# Searching among crystals that contain tin for a wanted band gap

Calculations with GLLB-SC in GPAW are used to identify which of 13 crystals that contain tin reaches a band gap of 1.89 eV, within 0.20 eV, by taking the candidates one at a time. The structures used here were not relaxed with the same method but had been relaxed beforehand with PBE. Each candidate's mean atomic mass, known beforehand, appears in the table that follows.

```
candidate           structure  mean atomic mass (u)
SiGeSnN4                   Pm                 39.35
Ge2Sn2Te3Se                Cm                105.56
Ti2SnO6                  C222                 34.49
CsSnF3       cubic perovskite                 61.72
SnSiO4                P-42_1m                 35.13
GeSn3O8                  C2/m                 46.40
Sn2PbTe2Se             P2_1/m                129.80
Si4Ge5Sn                   Cm                 59.42
ZrSnO4               I4_1/amd                 45.66
SiGe3Sn2N8                 C2                 42.53
Zn2SiSnN4                  Pc                 41.70
SnPbO3                   P4mm                 74.78
MgSnSe2                  R-3m                 75.24
```

Earlier results for crystals that contain tin show that those with a higher mean atomic mass mostly have a smaller band gap. This trend guides the choice of which candidate to try next.

1. Our first calculation is for ZrSnO4, and it returns a band gap of 4.95 eV.
2. Because the last value is too high, the next candidate should have a higher mean atomic mass. Ge2Sn2Te3Se, at 105.56 u, is chosen and yields 0.52 eV.
3. Being below the target, the result points toward a lower mean atomic mass, so we calculate MgSnSe2 (75.24 u) and find 1.06 eV.
4. Since the value lies below the target, we turn to a crystal with a lower mean atomic mass, namely CsSnF3 with 61.72 u, and obtain 3.59 eV.
5. From the last two points, a straight line reaches the target at a mean atomic mass of about 70.80 u. We therefore calculate SnPbO3, whose mean atomic mass of 74.78 u is closest, and obtain 2.66 eV.

The results gathered so far, read alongside the rule that steered the search, point to a mean atomic mass somewhere between 74.78 u and 75.24 u for the crystal we are looking for. None of the remaining candidates lies in that range, so the search stops here. Of all the crystals computed, SnPbO3 came nearest, at 2.66 eV.